The question addressed here is which of 13 yttrium-doped crystals that contain oxygen reaches a change in volume per atom of 3.616 %, with a tolerance of 0.200 %. It is answered by calculating the change in volume per atom with PBEsol in VASP, candidate by candidate.

Earlier calculations provide the distance to the site's neighbours for every candidate, as given in the following table.

```
candidate  crystal structure                                                               defect  mean distance to neighbours (Å)
BaO2                  I4/mmm                                            Y-doped, cell of 24 atoms                            2.548
GdBi2IO4              P4/mmm                                            Y-doped, cell of 32 atoms                            2.377
LaCuO2                  R-3m                                            Y-doped, cell of 32 atoms                            2.306
CaHgSO                P6_3mc  Y-doped, +1.6% biaxial strain in the (0001) plane, cell of 32 atoms                            2.201
MgZn2O3                I-4m2                                            Y-doped, cell of 30 atoms                            2.134
Sc2TaNbO8                 P2                                            Y-doped, cell of 24 atoms                            2.233
Hf2SiSnO8              I-4m2                                            Y-doped, cell of 24 atoms                            2.149
SnO2                P4_2/mnm                                            Y-doped, cell of 24 atoms                            2.205
LaCeO2                  R-3m                                            Y-doped, cell of 28 atoms                            2.389
ZrHf3O8                 Pmm2                                            Y-doped, cell of 24 atoms                            2.238
SrTiO3      cubic perovskite                                            Y-doped, cell of 40 atoms                            2.670
LaTiNO2           I2_12_12_1                                            Y-doped, cell of 30 atoms                            2.346
MgZn3O4                 P3m1                                            Y-doped, cell of 32 atoms                            2.116
```

Previous results for yttrium-doped crystals that contain oxygen suggest that the change in volume per atom is mostly smaller when the distance to the site's neighbours is larger, and the candidates are chosen accordingly. The initial calculation, for Y-doped CaHgSO, returns 0.297 %. With the value too low, Y-doped MgZn2O3 is chosen next for its smaller distance to the site's neighbours of 2.134 Å. The calculation returns 3.745 %. This lies within the tolerance around the target of 3.616 %, so this crystal is the one sought. The search required two runs.